Choice of a crystal among crystals of space group Cm by band gap

A band gap of 2.28 eV, within 0.09 eV, is the target for a search among 13 crystals of space group Cm. The calculations use PBEsol in GPAW 26.7.0, one candidate after another. Structural relaxation preceded these calculations and used r2SCAN.

The mean atomic mass of each candidate is already known:

| candidate | mean atomic mass (u) |
|---|---|
| CaMg2CdS4 | 41 |
| Si4GeSn3 | 68 |
| AlGaIn2Sb4 | 102 |
| ZrCu | 77 |
| CaMg2CdTe4 | 89 |
| Al2In4As3P3 | 69 |
| PbSb2S3O3 | 66 |
| Ga6Sb5As | 92 |
| Ba2SrTi3O9 | 43 |
| CaMg2CdSe4 | 65 |
| ScZn2Al3O8 | 27 |
| ScAl2In3N6 | 44 |
| MgZn2S3 | 42 |

Among crystals of space group Cm, a higher mean atomic mass has mostly gone with a smaller band gap in earlier results, and the search uses this as a guide.

For the first candidate, ZrCu, the band gap comes out as 0.00 eV. Since the value lies below the target, ScZn2Al3O8 is chosen next for its lower mean atomic mass of 27 u. It yields 2.79 eV. A linear estimate from the last two results points to a mean atomic mass of about 36 u. The closest remaining candidate is CaMg2CdS4, at 41 u, which gives 2.36 eV. Its result meets the target of 2.28 eV within the tolerance, and the search among the crystals ends.